The task is to find which of 10 crystals that contain antimony has an effective electron mass of 0.139 mₑ, to within 0.020 mₑ. We work through the candidates one by one. The calculations use PBE in Quantum ESPRESSO 7.5.

Below is the minimum direct gap of each candidate. These numbers are from earlier calculations.

```
candidate      structure  minimum direct gap (eV)
LiSbTe2             R-3m                    0.778
AlGaSbP              R3m                    0.285
Li2NbSbO6            R-3                    3.141
Ti2Pb4Sb2O13        Imm2                    1.997
Ba2SbPO6           Fm-3m                    2.557
AlGaSbP       I2_12_12_1                    0.422
LaSbO4            Cmc2_1                    2.350
Cs3SbAsCl9          P3m1                    2.535
ScPb2SbO6          Fm-3m                    2.674
Zr2Co2BiSb           R3m                    1.020
```

Earlier results for crystals that contain antimony show a trend. Those with a larger minimum direct gap mostly have a larger effective electron mass. I used this to choose the next candidate.

The search begins with Zr2Co2BiSb. Its effective electron mass is 1.721 mₑ. The result is above the target. The next candidate should have a smaller minimum direct gap. We choose AlGaSbP (R3m), at 0.285 eV. It gives 0.136 mₑ. That matches the target of 0.139 mₑ within the tolerance. The search ends with this crystal.